To establish the biaxial strain in its plane that gives CdMoSeO6 (single layer) a band gap of 3.336 eV (tolerance 0.008 eV), a series of LDA calculations was performed with GPAW. The geometries were taken from earlier relaxations performed with r2SCAN. Runs are available at -3, -1.5, 0, +1.5 and +3 % and at no other settings.

The first run was performed at -3 % and gave 3.355 eV. An extreme setting was used for the first run, and its value exceeded the target. The remaining candidates therefore all lay to one side of it. Moving to 0 % gave 3.275 eV. The results at -3 % and 0 % bracket the target. A run at the intermediate setting -1.5 % yielded 3.315 eV. No setting met the tolerance. The target of 3.336 eV lies between the results for -3 % and -1.5 %, which are neighbouring settings, but neither result is close enough. The nearer of the two is -3 %, with 3.355 eV, and linear interpolation between them places the target at about -2.3 %.